We look for a crystal among 16 crystals that contain lanthanum with a bulk modulus of 81 GPa. A result within 7 GPa counts. Each candidate is calculated on its own with PBEsol in VASP.

For each candidate, the formation energy is already known from earlier calculations. The table shows these values.

```
candidate	formation energy (eV/atom)
CsK2La3S6 (C2/m)	-1.90
LaNbO3 (cubic perovskite)	-2.88
LaScAl2O6 (P-3m1)	-3.20
LaAlPbO4 (I4mm)	-2.69
CsLaTa2O6 (Fm-3m)	-2.75
CsLaTe2 (R-3m)	-1.46
LaCd (CsCl type)	-0.31
LaNbGe2O8 (I-4m2)	-2.33
LaYP2O8 (I-4m2)	-3.12
La3Pb (Cu3Au type)	-0.42
La2Pd2Bi (P4/mbm)	-0.90
LaC2 (I4/mmm)	-0.14
La4AsP3 (Pm-3m)	-1.55
LaNi2P2 (I4/mmm)	-1.08
LaPb3 (Cu3Au type)	-0.49
LaYSe3 (P3m1)	-1.85
```

Earlier results for crystals that contain lanthanum show a trend. Those with a higher formation energy mostly have a lower bulk modulus. I used this to choose the next candidate. Our first candidate is LaNbGe2O8, with a calculated bulk modulus of 174 GPa. The value is too high, so the next crystal needs a higher formation energy. We try La2Pd2Bi (−0.90 eV/atom) and get 81 GPa. This result is within the tolerance, so the search is over. This is the crystal we wanted.